Sc2GaN3 (P-3m1): dependence of the maximum zone-centre phonon frequency without LO shift on strain along [11-20] under uniaxial stress

Target: a maximum zone-centre phonon frequency without LO shift of 656 cm⁻¹ (tolerance 1 cm⁻¹) for Sc2GaN3 (P-3m1), adjusted through the strain along [11-20] under uniaxial stress. Method: PBEsol, VASP. Within this data set, the setting takes the values -2.4, -1.6, -0.8 and 0 % only.

A first run was made at 0 %. It gives 647 cm⁻¹. An end setting was used first and its value is too low. Only one side is left to search, and −0.8 % comes next, with 651 cm⁻¹. Drawing a straight line through the last two points places the target at about −1.80 %. The run at −1.6 %, the nearest available setting, gives 656 cm⁻¹. This meets the target within the tolerance, so the search terminates.